Selection of a crystal by band gap from crystals that contain boron

Target: a band gap of 0.645 eV, within 0.070 eV, among 15 crystals that contain boron. Each candidate is calculated in turn with rev-vdW-DF2 in VASP.

The table lists the mean nearest-neighbour distance of the candidates, taken from earlier calculations.

```
candidate  structure  mean nearest-neighbour distance (Å)
Ga2B2AsN3      P-6m2                                 1.82
GaInBN3         Cmcm                                 1.71
Al3B3PN5       P-6m2                                 1.72
GaB4As5          R3m                                 2.11
GaB5SbN5        P3m1                                 1.74
NiB             Cmcm                                 1.94
B4P3N           Imm2                                 1.64
AlBPN          P-6m2                                 2.08
ScGa2BN4       P-6m2                                 1.84
Ga5BN6         P-62m                                 1.72
ScBN2            R3m                                 1.71
Ga2B4P3N3       P3m1                                 1.85
AlGa2BN4       P-6m2                                 1.77
B4AsN3         P-6m2                                 1.62
AlB3AsN3        Imm2                                 1.56
```

For crystals that contain boron, earlier results show that a larger mean nearest-neighbour distance mostly goes with a smaller band gap, and the choice of candidates follows this.

The first candidate is NiB, with a band gap of 0.000 eV.

To raise the result, Ga2B2AsN3 is chosen for its smaller mean nearest-neighbour distance of 1.82 Å. It gives 0.692 eV.

This lies within tolerance, so this crystal is the one sought.